For ZrTaC2 (R-3m) we set out to find the share of Ta replaced by W at which its lattice parameter a reaches 3.232 Å, within 0.001 Å, by calculation with SevenNet-0 in SevenNet. Only the settings 0, 6.25, 12.5 and 25 % were available for runs, and no values between them have been computed.

At 12.5 %, the first calculation returned 3.236 Å.

The result lay too high. To learn which way to move, we ran a second calculation at 25 %, giving 3.232 Å. Since this is within the tolerance, the search was complete.